## Reaching a set volume per atom in TiO2 (P3_121) by varying the biaxial strain in the (0001) plane

Which biaxial strain in the (0001) plane puts the volume per atom of TiO2 (P3_121) at 20.37 Å³, within 0.04 Å³? Calculations with MACE-MPA-0 in MACE 0.3.16 settle it. Runs are only available at 0, +1.2, +2.4 and +3.6 %.

A first run at +3.6 % gives 20.50 Å³.

The value is too high, and since stretching a crystal usually gives it more volume, the next run uses +1.2 %. It gives 19.98 Å³.

The target is bracketed by +1.2 % and +3.6 %. At +2.4 %, between them, the result is 20.38 Å³.

That is within the tolerance, so the search stops here.